**Screening mercury-doped crystals that contain copper by substitution energy**

I am looking for a crystal among 13 mercury-doped crystals that contain copper whose substitution energy is 0.974 eV, within 0.100 eV. Each candidate is calculated in turn with r2SCAN in the unnamed plane-wave code.

Below, the candidates are listed with their distance to the site's neighbours, taken from earlier calculations.

| candidate | crystal structure | defect | mean distance to neighbours (Å) |
|---|---|---|---|
| GaCuSe2 | I-42d | Hg-doped, cell of 32 atoms | 2.6241 |
| GaInCuAgSe4 | I-4 | Hg-doped, cell of 32 atoms | 2.6650 |
| GaCu6Sn | P-6m2 | Hg-doped, cell of 48 atoms | 2.7413 |
| In2CuAu3 | P4mm | Hg-doped, cell of 24 atoms | 2.9470 |
| Ga3InCu4O8 | P2/m | Hg-doped, cell of 32 atoms | 2.1584 |
| InCuO2 | R-3m | Hg-doped, cell of 28 atoms | 2.3776 |
| Cu2AgPS4 | I-42m | Hg-doped, cell of 32 atoms | 2.6599 |
| AlCu | C2/m | Hg-doped, cell of 30 atoms | 2.7940 |
| Cu3PSe4 | Pmn2_1 | Hg-doped, cell of 32 atoms | 2.6804 |
| CaCuP | P6_3/mmc | Hg-doped, cell of 24 atoms | 2.4935 |
| ZnCu2SiTe4 | I-42m | Hg-doped, cell of 32 atoms | 2.8168 |
| ScGaCu2O4 | P-3m1 | Hg-doped, cell of 32 atoms | 2.2825 |
| Cu3AsS4 | Pmn2_1 | Hg-doped, cell of 32 atoms | 2.5587 |

For mercury-doped crystals that contain copper, those whose distance to the site's neighbours is larger have mostly had a substitution energy that is lower, according to earlier results. That guides which candidate comes next. The calculation for Hg-doped GaCuSe2, the first candidate, gives 1.488 eV. That is too high, so the next candidate should have a larger distance to the site's neighbours: Hg-doped GaCu6Sn, with 2.7413 Å. It gives 0.671 eV. The last two results, on a straight line, call for a distance to the site's neighbours near 2.6978 Å. Hg-doped Cu3PSe4 comes closest with 2.6804 Å and gives 1.063 eV. With this, the crystal that meets the target of 0.974 eV is found, and the search ends.